Calculations at the PBE level in VASP 6.6.1 are used here to find, one by one, which of 9 crystals that contain magnesium has a formation energy of -1.03 eV/atom, within 0.09 eV/atom.

From earlier calculations, mean nearest-neighbour distance is already known for each candidate:

| candidate | mean nearest-neighbour distance (Å) |
|---|---|
| Mg3Pd5 (Pbam) | 2.683 |
| Mg2ZrTiO6 (Amm2) | 1.930 |
| Mg5CuO6 (C2/m) | 2.091 |
| Mg2GaTl (F-43m) | 3.123 |
| CaMg4Ta (P-6m2) | 2.914 |
| Mg2Zn2SnO5 (R3m) | 2.028 |
| Li2Mg (I4/mmm) | 2.929 |
| Mg3ZnCd2Se3S3 (Cm) | 2.482 |
| MgZn4Cd3Se3S5 (Cm) | 2.439 |

Earlier results for crystals that contain magnesium show that those with a larger mean nearest-neighbour distance mostly have a higher formation energy. This guides the choice among the candidates. For the first candidate, Mg2ZrTiO6, the formation energy comes out at -2.79 eV/atom. Since the result is too low, Mg3Pd5 is chosen next for its larger mean nearest-neighbour distance of 2.683 Å, and it gives -0.64 eV/atom. Next, Mg3ZnCd2Se3S3 is chosen, since its mean nearest-neighbour distance of 2.482 Å lies nearest to the 2.546 Å given by a straight line through the last two results. It gives -0.98 eV/atom. This crystal is the one that was looked for, and the search ends here.